At what biaxial strain in the (010) plane does the Fermi velocity of TiNi (P2_1/m) come to 1.858 ×10⁵ m/s? A result within 0.008 ×10⁵ m/s is accepted, and each run is made with PBE in the unnamed plane-wave code. Only a limited set of settings is available for the calculations, namely -4.5, -3, -1.5 and 0 %.

A first run is made at -3 %, and a value of 1.885 ×10⁵ m/s is obtained. As the result lies too high and one run gives no direction, a second calculation is carried out at 0 %. It yields 2.029 ×10⁵ m/s. The change went the wrong way, and the search is turned around. At -4.5 %, a value of 1.859 ×10⁵ m/s is found. Since this lies within the tolerance, no further run is needed.

For reference, every run is summarized below in the order of execution.

```
strain (%),mean Fermi velocity (×10⁵ m/s)
-3,1.885
0,2.029
-4.5,1.859
```